The search covers 9 sheets that contain oxygen, of which one with an electron affinity of 2.872 eV, to within 0.200 eV, is required. Each candidate is calculated individually with HSE06 in VASP 6.6.1. These calculations start from structures that had already been relaxed with r2SCAN.

Earlier calculations provide the band gap for every candidate, as given in the following table.

```
candidate,band gap (eV)
GeO,3.3
GeSnO4,4.6
PbO,3.5
SnO2,4.4
Cs2O,1.3
ZrO2,6.1
PtO2,3.4
CrClO,3.4
K2O,1.3
```

For sheets that contain oxygen, earlier results suggest that a larger band gap usually accompanies a larger electron affinity, and the candidates are chosen with this in mind. The search begins with PtO2, whose electron affinity is calculated to be 4.962 eV. Being too high, this value points to a crystal with a smaller band gap. Cs2O, with 1.3 eV, is calculated next and gives 1.091 eV. Being too low, this value points to a crystal with a larger band gap. GeO, with 3.3 eV, is calculated next and gives 2.978 eV. This identifies the crystal sought, and the search concludes after three runs.